### A search among crystals of space group R-3m for a prescribed maximum zone-centre phonon frequency without LO shift

Among 12 crystals of space group R-3m, a crystal is sought whose maximum zone-centre phonon frequency without LO shift equals 628.1 cm⁻¹ to within 20.0 cm⁻¹. Candidates are calculated one after the other with MACE-MPA-0 in MACE 0.3.16. Values of the mean nearest-neighbour distance, known from earlier calculations, are tabulated below for all candidates.

| candidate | mean nearest-neighbour distance (Å) |
|---|---|
| Co3Pd2 | 2.56 |
| Al4Ge | 2.48 |
| In2Ni3Cu3 | 2.58 |
| ZrTaNb2N4 | 2.22 |
| Ti2AsC | 2.28 |
| Hf2V3N5 | 2.12 |
| BaGeO3 | 2.13 |
| CaCN2 | 1.55 |
| Fe5Pd3Pt2 | 2.62 |
| Ni3IrSi8 | 2.36 |
| TaCrC2 | 2.11 |
| ScNbO2 | 2.20 |

The choice is guided by earlier results for crystals of space group R-3m, in which those with a larger mean nearest-neighbour distance mostly have a lower maximum zone-centre phonon frequency without LO shift.

For Al4Ge, the first candidate, the calculated maximum zone-centre phonon frequency without LO shift is 354.4 cm⁻¹. With the value too low, Ti2AsC is chosen next for its smaller mean nearest-neighbour distance of 2.28 Å. Its result is 516.5 cm⁻¹. A straight line through the last two results puts the target at a mean nearest-neighbour distance of about 2.14 Å. Of the remaining candidates, BaGeO3 comes nearest (2.13 Å), and it gives 637.6 cm⁻¹. The search is complete, since this crystal meets the target, 628.1 cm⁻¹.